The question is at which share of Se replaced by S the volume per atom of Cd5PbTeSe5 (Cm) reaches 27.56 Å³, within 0.10 Å³. Calculations with PET-OMat-S+D3(BJ) in UPET 0.3.1 answer it. Calculations can be performed at 0, 40, 60, 80 and 100 % and at no other setting.

The first setting is 60 %. It yields 29.31 Å³. This value is too high. One run does not show which way to go. A second run is therefore made at 80 %. It gives 28.04 Å³. Moving on in the same direction, the next run is at 100 %. The result is 27.50 Å³. The condition is fulfilled. No further runs are needed. An exact 27.56 Å³ would follow at roughly 97.8 %, by interpolation between runs.